The elastic constant C44 of 12 crystals that contain chlorine is calculated one by one with PBE in the unnamed code until one comes to 11.8 GPa within 1.0 GPa. Known volume per atom of the candidates, from earlier calculations:

| candidate | structure | volume per atom (Å³) |
|---|---|---|
| Li3AgBrCl3 | I4mm | 20.438 |
| Hf2Si2PCl | P4mm | 17.210 |
| Cs4TiGeCl12 | R-3m | 33.068 |
| Rb2ClF | P4/mbm | 28.995 |
| NaCl | rock salt | 23.099 |
| Cs2WCl6 | Fm-3m | 32.797 |
| Ag3Br2Cl | P-3m1 | 23.957 |
| Cs2RbCl3 | I4/mmm | 42.217 |
| LaClO | P4/nmm | 19.908 |
| RbNiCl3 | P6_3/mmc | 26.176 |
| SrPbCl4 | R-3m | 29.220 |
| Na3CuCl4 | P-43m | 27.333 |

Among crystals that contain chlorine, a larger volume per atom has mostly gone with a lower elastic constant C44 in earlier results. The choice of the next candidate relies on this, within crystals that contain chlorine only.

Starting with Ag3Br2Cl, the calculated elastic constant C44 is 8.4 GPa. Too low: the search moves to a smaller volume per atom, choosing NaCl (23.099 Å³). The result is 12.4 GPa. NaCl meets the target with 12.4 GPa, after two runs.